## Searching bismuth-doped crystals for a given change in volume per atom

Here's a search through 11 bismuth-doped crystals for a change in volume per atom of 1.30 % (tolerance 0.10 %). Each change in volume per atom is a PET-OMat-S calculation in UPET, done one candidate at a time.

Earlier calculations give the following distance to the site's neighbours for the candidates:

\begin{tabular}{lrrr}
\hline
candidate & crystal structure & defect & mean distance to neighbours (Å) \\
\hline
HfTi3C3N & R3m & Bi-doped, cell of 32 atoms & 2.40 \\
Hf3Ge3N8 & P-6 & Bi-doped, cell of 28 atoms & 2.21 \\
Mn3Cd2Te5 & R3m & Bi-doped, cell of 30 atoms & 3.14 \\
TiMoN2 & P3m1 & Bi-doped, cell of 32 atoms & 2.40 \\
ZnCdSnO4 & Pmma & Bi-doped, cell of 28 atoms & 2.28 \\
ZnCdSn2O6 & R3 & Bi-doped, cell of 40 atoms & 2.26 \\
Co3Sn2S2 & R-3m & Bi-doped, cell of 28 atoms & 2.80 \\
LuSc2F9 & Cmmm & Bi-doped, cell of 24 atoms & 2.25 \\
Zn3Al2Se6 & R3 & Bi-doped, cell of 44 atoms & 2.64 \\
HfNbCN & R3m & Bi-doped, cell of 28 atoms & 2.43 \\
Si5Ge & P-3m1 & Bi-doped, cell of 48 atoms & 2.64 \\
\hline
\end{tabular}

What helps here is that, in earlier results for bismuth-doped crystals, a larger distance to the site's neighbours has mostly come with a smaller change in volume per atom. So the distance to the site's neighbours can guide which one to check.

The first candidate is Bi-doped TiMoN2, and its change in volume per atom comes out at 4.09 %.

Since the result is above the target, I picked a crystal with a larger distance to the site's neighbours, Bi-doped Co3Sn2S2 with 2.80 Å, and got 1.34 %.

It's within the tolerance, so this is the one. Total: two runs.